# Tuning the band gap of Si2GeO6 (C222) through the strain along [001] under uniaxial stress

To find the strain along [001] under uniaxial stress at which Si2GeO6 (C222) attains a band gap of 4.469 eV, within 0.006 eV, we performed a series of PBEsol calculations with VASP. Since runs are possible only at 0, +1, +2 and +3 %, the answer is restricted to these values.

We began at +1 %, where the calculation yields 4.556 eV. The value is above the target, but a single point cannot reveal which way to move, so a further calculation at +3 % was performed. It gives 4.469 eV. This is close enough to the target of 4.469 eV to fall within the tolerance, which ended the search.